The change in volume per atom of ScAlO3 (R-3c) is to be brought to -6.26 %, with a tolerance of 0.30 %, by varying the pressure. All values are obtained from PBEsol calculations in the unnamed plane-wave code. Calculations can be carried out at the following settings only: 5, 10, 15 and 20 GPa.

At 10 GPa, the calculation yields -4.43 %.

As the result lies too high and one run gives no direction, a second calculation is carried out at 15 GPa. It yields -6.31 %. The required value, -6.26 %, is reproduced within the tolerance, and the search is concluded.